# Search over biaxial strain in the (001) plane for a target density of La2BiSb3 (Aem2)

This search looked for the biaxial strain in the (001) plane that brought the density of La2BiSb3 (Aem2) to 7.61 g/cm³, within 0.02 g/cm³, using PET-MAD-S 1.6 calculations in UPET 0.3.1. The settings open to the runs were limited to -3, -2, -1 and 0 %.

The first run, at 0 %, gave 7.49 g/cm³. At this point the result was too low. It is known that stretching a crystal usually lowers its density, so the search moved to −2 %. This gave 7.71 g/cm³. A straight line through the last two runs reached the target at about −1.1 %. The nearest available setting was −1 %, which gave 7.60 g/cm³. The result matched the target of 7.61 g/cm³ within the tolerance, and no further runs were made.